## Which of the crystals of space group P3m1 has the wanted elastic constant C11?

The task is to find, among 14 crystals of space group P3m1, a crystal whose elastic constant C11 is 340.57 GPa. A deviation of 10.00 GPa is allowed. The calculations use PBEsol in VASP, one crystal after another. From earlier calculations, each candidate has a known volume per atom. The table gives them.

| candidate | volume per atom (Å³) |
|---|---|
| TiAl3Cu | 16.248 |
| MgZnSe2 | 24.255 |
| La2LuYO6 | 14.362 |
| InAuPd2 | 16.831 |
| Si4SnC5 | 11.398 |
| Sn3TeSeS | 26.838 |
| GaB5As3P3 | 13.754 |
| Al2InBi3 | 33.947 |
| AlGa2P3 | 20.230 |
| Be5CdSe6 | 18.551 |
| TaNbSi | 17.193 |
| Cd3Hg3SeS5 | 25.735 |
| Zn4TeS3 | 21.293 |
| ScAl5N6 | 11.079 |

Among crystals of space group P3m1, a larger volume per atom mostly goes with a lower elastic constant C11. This is known from earlier results, and it guides our choice. First we calculate GaB5As3P3. This gives 238.35 GPa. The result lies below the target. So we turn to ScAl5N6, which has a smaller volume per atom of 11.079 Å³. Its value is 337.61 GPa. This crystal is the one we were looking for.